One candidate at a time, PBEsol calculations in the unnamed plane-wave code give the Young's modulus of 8 crystals of four elements, until one reaches 366.8 GPa within 10.0 GPa. The table lists the volume per atom of the candidates, taken from earlier calculations.

| candidate | volume per atom (Å³) |
|---|---|
| SrAl2Ge2O8 (P-3) | 14.606 |
| Al2Ga4As3P3 (C2) | 21.427 |
| CsRb3Pb4Br12 (Pm) | 35.176 |
| Ta3Mo3CN5 (P2) | 10.322 |
| Al5GaP3N3 (P3m1) | 14.914 |
| VWSi2Ge2 (P4/mmm) | 13.748 |
| ZrHf3CN3 (Amm2) | 11.727 |
| In4SbAs2P (R3m) | 29.004 |

In crystals of four elements, earlier results link a larger volume per atom mostly to a lower Young's modulus. This trend guides which candidate comes next. The Young's modulus of CsRb3Pb4Br12, the first candidate, comes out as 18.8 GPa. Too low, so we move to a smaller volume per atom: Al2Ga4As3P3, with 21.427 Å³, gives 115.1 GPa. To raise the result, ZrHf3CN3 is chosen for its smaller volume per atom of 11.727 Å³. It gives 437.0 GPa. A linear estimate from the last two results gives a volume per atom of about 13.842 Å³. The closest remaining candidate, VWSi2Ge2 at 13.748 Å³, yields 362.7 GPa. The result is within tolerance, and the search ends with this crystal after four runs.